## Finding a crystal with a given Fermi velocity among crystals with the zinc-blende structure

Which of 14 crystals with the zinc-blende structure has a Fermi velocity of 7.027 ×10⁵ m/s, within 0.200 ×10⁵ m/s? We calculate the Fermi velocity for one candidate at a time, with WC in FLEUR MaX-R8.1. PBEsol provides the relaxed structures. The calculations here start from them. For all candidates the mean atomic mass is known in advance. Here it is:

```
candidate  mean atomic mass (u)
FeSi                         42
MnTe                         91
TaC                          96
BiAs                        142
NbC                          52
CuO                          40
CuSe                         71
NiSe                         69
PtGe                        134
CuS                          48
AlIn                         71
NiSb                         90
TaGe                        127
CuTe                         96
```

We draw on earlier results for crystals with the zinc-blende structure. In these, a higher mean atomic mass mostly means a higher Fermi velocity. That steers the choice.

We start with NbC. The result is 5.389 ×10⁵ m/s.

We need a higher value, so we move to a higher mean atomic mass. CuSe has 71 u and gives 5.463 ×10⁵ m/s.

Below the target. Next comes TaC, with a higher mean atomic mass of 96 u. It gives 6.906 ×10⁵ m/s.

This crystal fits the target of 7.027 ×10⁵ m/s. We end the search here.